Worked exercise: from a list of 11 crystals of space group Pmn2_1, identify one with a band gap of 2.02 eV, give or take 0.08 eV. The calculations use r2SCAN+D3(BJ) in the unnamed code and are done one by one.

We begin with the mean nearest-neighbour distance of each candidate, known from previous calculations and set out below.

| candidate | mean nearest-neighbour distance (Å) |
|---|---|
| W2TeS3 | 2.454 |
| ZnAg2SiS4 | 2.243 |
| ZnCu2SiS4 | 2.189 |
| TaVO5 | 1.776 |
| Zr2SiGe | 2.632 |
| NbIr2BiS8 | 2.415 |
| SiCN2 | 1.534 |
| BiSbS2I2 | 2.749 |
| WSe2 | 2.540 |
| WMoSe3S | 2.466 |
| CdSO4 | 1.604 |

For crystals of space group Pmn2_1, earlier results indicate that the band gap is mostly smaller where the mean nearest-neighbour distance is larger. We let this steer the search. The first candidate is BiSbS2I2, whose band gap comes out at 1.91 eV. The result is below the target. The next candidate should have a smaller mean nearest-neighbour distance, and Zr2SiGe, at 2.632 Å, gives 0.00 eV. The result for Zr2SiGe moved away from the target, against the rule of thumb, so the mean nearest-neighbour distance is not all that counts. The search goes on. Since the value is too low, we choose TaVO5, with a smaller mean nearest-neighbour distance of 1.776 Å, and obtain 2.03 eV. With this result we have found the crystal sought, and the search ends.